We look for an ionisation energy of 6.585 eV, within 0.050 eV, among 11 single layers. Each candidate is calculated in turn with PBE+D4 in CP2K.

Here are the band gaps of all candidates, taken from earlier calculations.

```
candidate   band gap (eV)
AlBP2                 1.8
AlHSO                 4.1
BP                    0.9
InS                   1.8
Bi2Se3                1.0
Bi4Te2Se3S            0.8
InSe                  1.6
Bi2S3                 1.5
Sb2Te3                0.8
Bi2Te3                1.0
SbPO4                 4.0
```

Earlier results for single layers show that those with a larger band gap mostly have a higher ionisation energy. This guides the choice of the next candidate.

We start with Bi2Se3. Its ionisation energy comes out as 5.927 eV.

The result is too low. We move to a crystal with a larger band gap, InS (1.8 eV), which gives 6.553 eV.

Since this lies within the tolerance, the search ends with this crystal.